Using RPBE in SIESTA, we calculate the density of 12 crystals of three elements one at a time until one reaches 3.2 g/cm³, within 0.2 g/cm³. The following table gives the mean atomic mass, already available for all candidates.

```
candidate	structure	mean atomic mass (u)
Ga4SbP3	Amm2	62
In3Sb2P	I-4m2	103
KAlO2	Fd-3m	25
TiAl2Ag	Heusler	52
In3Sb2As	P3m1	110
HfNiSi	half-Heusler	88
ZrSi3C4	R3m	28
Al3As2P	Imm2	44
Zr3Ta2Si3	P6_3/mcm	90
LiTaO3	R3c	47
La2InRh2	P4/mbm	120
SrSnO3	I4/mcm	51
```

Earlier results for crystals of three elements show that those with a higher mean atomic mass mostly have a higher density. This trend guides the choice among the candidates.

Starting with La2InRh2, we obtain a density of 8.2 g/cm³. Being above the target, this result leads us to Al3As2P, which has a lower mean atomic mass of 44 u. The calculation returns 3.1 g/cm³. That crystal meets the target within the tolerance, so the search concludes here, having taken two runs.